At which biaxial strain in the (110) plane does the in-plane stress of NbRh3 (Cu3Au type) reach 13.1 GPa, within 2.0 GPa? We answer this with calculations using r2SCAN-L in VASP. The available settings are -3, -1.5, +1.5 and +3 %. Values between them cannot be run.

Starting at -1.5 %, the calculation gives -8.4 GPa.
The next run uses +1.5 % and gives 7.4 GPa. This choice follows from two facts: the value so far is too low, and more stretching needs more tensile stress.
A straight line through the last two runs reaches the target at about +2.6 %. The nearest available setting is +3 %, and it gives 13.9 GPa.
The value is close enough to the target of 13.1 GPa, so no further run is needed.

Here are all the runs from the steps above, in the order in which they were made.

| strain (%) | in-plane stress (GPa) |
|---|---|
| -1.5 | -8.4 |
| 1.5 | 7.4 |
| 3 | 13.9 |